## Selecting among crystals of four elements by mean nearest-neighbour distance

The task is to find which of 12 crystals of four elements has a mean nearest-neighbour distance of 3.0494 Å, within 0.0300 Å. The mean nearest-neighbour distance is computed with r2SCAN in the unnamed plane-wave code, one candidate at a time.

The table below gives the known mean atomic mass of each candidate.

```
candidate            mean atomic mass (u)
Ba2TiSiO6 (Fm-3m)                   44.66
Cs2AuPI6 (P4/mmm)                  125.52
VWSiC (Pmm2)                        68.72
SiGe2SnO8 (Cmmm)                    35.00
Sc3GaCu2O8 (R-3m)                   32.83
Ni3PtSi3Ge (Pm)                     66.01
TaInSe2S2 (P2_1/c)                  86.31
TiRuMo2N4 (P3m1)                    49.61
LuInSi2O7 (C2)                      41.63
TaW2CN2 (Amm2)                      98.11
CaGaAsO (P6_3mc)                    50.18
ZrTi3Co4Sb4 (P-43m)                 79.80
```

Among crystals of four elements, a higher mean atomic mass has mostly gone with a larger mean nearest-neighbour distance in earlier results, and this guides which candidate to try next.

The first candidate is Ni3PtSi3Ge, and its mean nearest-neighbour distance comes out at 2.3178 Å.

To bring the value up toward the target, we try a higher mean atomic mass. Cs2AuPI6, at 125.52 u, gives 3.0622 Å.

This crystal meets the target of 3.0494 Å within the tolerance, so it is the one we were looking for, found after two runs.